For GaInO3 (P6_3/mmc), the share of In replaced by Al is varied until the band gap is 2.6 eV within 0.1 eV. All runs use PBE in Quantum ESPRESSO. The available settings are limited to 0, 25, 50, 75 and 100 %.

Starting at 50 % gives 2.0 eV. The result lies below the target, and a single run gives no direction. The run at 25 % gives 1.6 eV.

The result moved away from the target, so 75 %, on the other side, is next: 2.2 eV. Right direction, too short a step. The next run, at 100 %, gives 2.7 eV. This is within the tolerance. The search is complete after four runs.

All runs described above are listed below in the order in which they were made.

```
share replaced (%),band gap (eV)
50,2.0
25,1.6
75,2.2
100,2.7
```